The biaxial strain in the (0001) plane at which the minimum direct gap of GaIn3O6 (R3) reaches 1.103 eV, within 0.010 eV, is sought by calculations with PBE in Quantum ESPRESSO 7.5. Calculations can be carried out at 0, +1, +2 and +3 % and at no other settings.

A first run is made at 0 % and gives 1.265 eV. +1 % was chosen next and gave 1.198 eV. It was selected because the first run, made at an extreme setting, gave a value that was too high, which leaves only the settings on one side. A linear estimate from the last two runs places the target at about +2.4 %. The run is made at +2 %, the nearest available setting, and gives 1.107 eV. The result is close enough to 1.103 eV, so the search is ended. In total, three runs were made.